Calculations with r2SCAN in the unnamed code are used to find at which pressure the change in volume per atom of ThAu2 (P6/mmm) comes to -4.73 %, within 0.20 %. Runs could be performed at 1.5, 3, 4.5 and 6 GPa and at no other settings.

The search begins at 4.5 GPa, which gives -3.66 %. A second run at 6 GPa is needed, because the value is too high and one run does not reveal which way to move. It gives -4.75 %. That result is within the tolerance, and no further runs were needed.